## Adjusting the thickness of a film with (110) faces to obtain the required minimum direct gap in HgTe (zinc blende)

The aim is to find the thickness of a film with (110) faces at which the minimum direct gap of HgTe (zinc blende) reaches 0.73 eV, to within 0.05 eV. This is answered with PBEsol calculations in Quantum ESPRESSO 7.5. Calculations can be run only at the following settings: 4.6, 6.9, 9.2 and 11.5 Å.

Starting at 9.2 Å yields 0.60 eV. Too low so far. A second run, needed to establish the direction, is made at 6.9 Å and returns 0.74 eV. This is within tolerance of the target, so the search ends here.